Our aim is to tune the biaxial strain in the (001) plane until the minimum optical phonon frequency of YSc2InN4 (I-4m2) equals 45.9 cm⁻¹ within 4.0 cm⁻¹, with every step computed using PBE in VASP. For this question we are restricted to runs at -1, 0, +1 and +2 %.

Starting at -1 %, we obtain 131.9 cm⁻¹. With the first setting at the end of the range giving a value that is too high, there is only one direction left in which to look. The search therefore continues with +1 %, which yields 104.2 cm⁻¹. The direction was correct but the step not large enough, so we continue to +2 %, which gives 44.0 cm⁻¹. The result is close enough to the target value of 45.9 cm⁻¹ to fall within the tolerance, and the search is complete after three runs.